We search for the biaxial strain in the (010) plane that brings the strain normal to the plane of CsCdI2Cl (Pmmm) to -0.235 %, with a tolerance of 0.060 %. Each run uses PBE in VASP 6.6.1. The choice of settings is limited to -1, -0.5, +0.5 and +1 %.

A first run at -1 % returns 0.582 %. The value so far is too high. Since a crystal that is stretched in a plane usually gets thinner across it, the next run uses -0.5 %. It gives 0.284 %.

A straight line through the last two runs reaches the target at about +0.37 %. The nearest available setting is +0.5 %, which gives -0.275 %. The deviation from the target of -0.235 % is within the tolerance, so no further runs are needed.